This entry follows a search through 9 crystals of space group I-4 for a volume per atom of 10.7 Å³, within 0.6 Å³. Each candidate is calculated in turn with PBE, using GPAW.

For each candidate, the mean atomic mass is already available:

\begin{tabular}{lr}
\hline
candidate & mean atomic mass (u) \\
\hline
Cu2HgSnS4 & 72 \\
SiSnS4 & 46 \\
HfGe2SnO8 & 48 \\
AlInCdTe4 & 109 \\
Zr2HfSiO8 & 43 \\
AgGe2BiP4 & 73 \\
MnCu2SnS4 & 54 \\
Cr2AgBiO8 & 46 \\
BaSrTiSnO6 & 49 \\
\hline
\end{tabular}

The choice is guided by earlier results for crystals of space group I-4, where the volume per atom is mostly larger when the mean atomic mass is higher.

1. The first candidate is AlInCdTe4, with a volume per atom of 34.9 Å³.
2. Since that is too high, we pick Cr2AgBiO8, whose mean atomic mass is lower at 46 u. Its result is 12.9 Å³.
3. Too high. We move to a lower mean atomic mass and try Zr2HfSiO8 (43 u), which gives 10.9 Å³.

That matches the target of 10.7 Å³, so the search ends here.